For Ba3Ti2SnO9 (P4/mmm), the biaxial strain in the (100) plane is sought at which the strain normal to the plane equals 0.35 % within a tolerance of 0.08 %. The calculations are done with CHGNet 0.3.0 in the chgnet package. Runs are possible at -1, -0.5, +0.5 and +1 %, and at no intermediate or other setting.

The initial calculation at +1 % yields -0.85 %.
With the value too low, the choice of the next setting follows from physics: a crystal that is stretched in a plane usually gets thinner across it. The run at +0.5 % gives -0.41 %.
Taking the last two runs and assuming a straight line, the target is expected near -0.36 %. The nearest possible setting is -0.5 %, and it gives 0.38 %.
This is within the tolerance, and the search ends here.